The aim is to find, among 12 crystals of space group Amm2, one with a minimum direct gap of 2.877 eV within 0.100 eV. Candidates are calculated one by one using r2SCAN in VASP 6.6.1.

Each candidate's formation energy has already been calculated. The values are summarised in the table below.

```json
[
  {"candidate": "NaLiTa2O6", "formation energy (eV/atom)": -2.8828},
  {"candidate": "Ta3VO10", "formation energy (eV/atom)": -2.8472},
  {"candidate": "HfTiAl4O10", "formation energy (eV/atom)": -3.4162},
  {"candidate": "In4As3P", "formation energy (eV/atom)": -0.3828},
  {"candidate": "KScSn2O6", "formation energy (eV/atom)": -2.1966},
  {"candidate": "SrCa3Zn2N4", "formation energy (eV/atom)": -0.8285},
  {"candidate": "Zn3CdO4", "formation energy (eV/atom)": -1.4828},
  {"candidate": "ZnCdGe4O10", "formation energy (eV/atom)": -1.6528},
  {"candidate": "Sc2AlIn3N6", "formation energy (eV/atom)": -0.8330},
  {"candidate": "Al4AsP3", "formation energy (eV/atom)": -0.7132},
  {"candidate": "Cd2Pb2TeSeS2", "formation energy (eV/atom)": -0.5427},
  {"candidate": "BaSrZr2O6", "formation energy (eV/atom)": -3.6250}
]
```

For crystals of space group Amm2, earlier calculations indicate that a smaller minimum direct gap mostly accompanies a higher formation energy. The candidates are ranked accordingly.

The calculation for ZnCdGe4O10, the first candidate, yields a minimum direct gap of 2.467 eV.

The last result is short of the target, so the search moves to KScSn2O6, which has a lower formation energy (-2.1966 eV/atom). It returns 2.922 eV.

As this falls within the tolerance, the search ends with this crystal after two runs.